Target: a mean nearest-neighbour distance of 2.290 Å for Ga2S3 (Cc), give or take 0.005 Å. The setting to find is the share of Ga replaced by In. Calculations are done with PBEsol in VASP. The available settings are 0, 25, 50, 75 and 100 %. There are no runs at any other setting.

The first calculation, at 75 %, yields 2.344 Å. Too high, and one run alone gives no direction. At 25 % the result is 2.275 Å.

Since the target lies between the values at 25 % and 75 %, we pick 50 % from that range. Result: 2.288 Å. That is close enough to 2.290 Å, within the tolerance, so the search ends after three runs. If we interpolate between runs, the value 2.290 Å falls at about 50.9 %.